### Target volume per atom of Zn3HgS4 (P3m1): scan over biaxial strain in the (10-10) plane

The volume per atom of Zn3HgS4 (P3m1) was to be brought to 20.634 Å³, within 0.040 Å³, by choice of the biaxial strain in the (10-10) plane. The runs used Stillinger-Weber in LAMMPS 22 Jul 2025. Runs were possible only at the following settings: -2, -1, 0, +1 and +2 %.

A first run at 0 % gave 21.056 Å³.

Because stretching a crystal usually gives it more volume and the value so far was too high, the setting -1 % was tried next. It gave 20.860 Å³.

From the last two runs, a linear estimate pointed to about -2.2 %. At -2 %, the nearest setting available, the result was 20.661 Å³.

At -2 %, with 20.661 Å³, the target was met after three runs.